### Finding a crystal with a given density among crystals that contain oxygen

Goal: a density of 2.313 g/cm³ (tolerance 0.200 g/cm³) among 14 crystals that contain oxygen. Method: MACE-MPA-0 in MACE 0.3.16, one candidate per run.

For every candidate, the mean atomic mass was known beforehand. It is listed below.

| candidate | mean atomic mass (u) |
|---|---|
| AlGaCd3SnO8 (Cm) | 48.6 |
| GaPO4 (C222_1) | 27.4 |
| AlRuBi2O6 (R3) | 64.2 |
| CaHfO3 (cubic perovskite) | 53.3 |
| La2Ta2O9 (C2/m) | 60.3 |
| CaCd5O6 (P-62m) | 58.2 |
| SrHf2PbO6 (I-42m) | 74.8 |
| ScTaO4 (P2/c) | 48.3 |
| CaO2 (I4_1/amd) | 24.0 |
| CuBiO2 (P4mm) | 76.1 |
| KLaCrO4 (I4mm) | 42.0 |
| Zn3CdSn2O8 (Pm) | 48.1 |
| NdCoO3 (cubic perovskite) | 50.2 |
| Hf2SiSnO8 (Imm2) | 52.6 |

Earlier results for crystals that contain oxygen show that those with a higher mean atomic mass mostly have a higher density. I use this to guide the choice.

I began with ScTaO4, whose density I calculated as 6.700 g/cm³. Since the value exceeds the target, I took GaPO4, whose mean atomic mass is lower at 27.4 u. The result was 2.931 g/cm³. Linear estimate: mean atomic mass of about 24.0 u. Nearest remaining candidate: CaO2, 24.0 u. Result: 2.397 g/cm³. This crystal is the one I was looking for.